Finding the pressure at which Bi (P4/nmm) reaches a set volume per atom

This search finds the pressure that gives Bi (P4/nmm) a volume per atom of 33.1 Å³, within 0.1 Å³. Each run is a MACE-MPA-0 calculation in MACE. Calculations are available only at 0, 0.5, 1, 1.5 and 2 GPa.

Starting at 0 GPa, the value is 34.8 Å³.

The value so far is too high. Since pressure lowers the volume per atom, the next run uses 1 GPa, which gives 33.9 Å³.

A straight line through the two latest results meets the target near 1.89 GPa, so the next run uses 2 GPa and gives 33.1 Å³.

That result meets the target of 33.1 Å³ within the tolerance. The search stops after three runs.

The runs, in the order performed, are as follows.

| pressure (GPa) | volume per atom (Å³) |
|---|---|
| 0 | 34.8 |
| 1 | 33.9 |
| 2 | 33.1 |